### Pressure as a control on the volume per atom of As2H2C9S2Cl2 (P-1)

The task was to find the pressure that brought the volume per atom of As2H2C9S2Cl2 (P-1) to 15.16 Å³, within 0.08 Å³. Calculations were done with SCAN+rVV10 in VASP 6.6.1. The search was limited to the settings for which runs were possible, namely 0, 0.5, 1 and 2 GPa.

At 2 GPa, the first result was 14.10 Å³.

The value was too low. Since pressure lowers the volume per atom, the next run used 1 GPa, which gave 14.69 Å³.

From a straight line through the last two points, the target lay at about 0.20 GPa. The run at 0 GPa, the nearest setting, gave 15.73 Å³.

Following a straight line through the previous two runs to about 0.55 GPa, we ran at the nearest setting, 0.5 GPa, and obtained 15.14 Å³.

It was within the tolerance, so the search stopped there.

All runs are collected in the following table in the order they were carried out.

| pressure (GPa) | volume per atom (Å³) |
|---|---|
| 2 | 14.10 |
| 1 | 14.69 |
| 0 | 15.73 |
| 0.5 | 15.14 |